For Mg3Zn2O5 (R-3m), we look for the strain along [0001] under uniaxial stress that brings the band gap to 2.75 eV, allowing a tolerance of 0.02 eV. Each run is a PBEsol calculation in the unnamed plane-wave code. For this question, results are available only for -3, -1.5, 0, +1.5 and +3 %.

We begin at +3 %, which gives 2.64 eV. Since the first run sat at an extreme setting and gave too low a value, only one direction is left to search. The next run used +1.5 %. It gave 2.74 eV. That lies close enough to the target of 2.75 eV, and the search is complete after two runs.